Searching crystals that contain zirconium for a chosen density

Here we have 12 crystals that contain zirconium. We want one whose density is 6.16 g/cm³, give or take 0.20 g/cm³. The runs use PET-OMat-S in UPET 0.3.1, one candidate at a time. The mean atomic mass is already known for every candidate. The table lists it.

```
candidate,structure,mean atomic mass (u)
ZrTi3N4,Cmmm,36.36
BaZr2PbO6,P4/mmm,62.30
Zr2ZnAl2Ni,C2/m,60.08
ZrRuSb,P31m,104.68
ZrMo3N4,P-3m1,54.39
Zr3Ta3In4,Amm2,127.58
ScZrHf2N,Cmcm,101.43
ZrTi3Re8,P3m1,143.71
ZrHf2BCN,Pc,80.84
ZrRuN2,R-3m,55.08
ZrHfO4,P-42_1m,55.62
ZrTiVN3,P3m1,38.68
```

Among crystals that contain zirconium, a higher mean atomic mass mostly goes with a higher density. Earlier results show this. It guides our choice. Our first choice is ZrTi3Re8. The calculated density is 14.29 g/cm³. The result is too high. A crystal with a lower mean atomic mass should help. We choose ZrTi3N4, at 36.36 u, and get 5.87 g/cm³. A linear estimate through the two most recent results gives a mean atomic mass of about 40.06 u. Of the candidates still available, ZrTiVN3 lies nearest at 38.68 u, and its result is 6.30 g/cm³. The result is close enough to 6.16 g/cm³, and the search stops here.